The question here is which biaxial strain in the (001) plane gives Cs3La3Si2I4 (Cc) a volume per atom of 44.372 Å³, to within 0.040 Å³. Calculations with PET-MAD-S 1.6, run in UPET 0.3.1, are used to answer it. The possible settings for a run are limited to -0.5, 0, +0.5 and +1 %, so the answer has to be found among these values.

The first run, at 0 %, gives 44.106 Å³.

So far the result is too low. It is known that stretching a crystal usually gives it more volume. The search therefore continues with +0.5 %, and the calculation returns 44.362 Å³. The result lies close enough to the target of 44.372 Å³, and the search stops after two runs.